We want to find the thickness of a film with (110) faces at which RuSi (CsCl type) has a surface energy of 1.658 J/m², to within 0.006 J/m², using r2SCAN calculations in the unnamed code. Calculations are available only at the following settings: 6.1, 8.2, 10.2 and 12.3 Å.

Starting at 8.2 Å, the result is 1.736 J/m². Being above the target, this result calls for a second run to find the trend. At 6.1 Å we obtain 1.781 J/m².

That moved away from the target. The next run is therefore on the other side, at 10.2 Å, and gives 1.704 J/m². Continuing in the same direction to 12.3 Å gives 1.660 J/m², as the previous step had not gone far enough. That is close enough to the target of 1.658 J/m², and the search stops.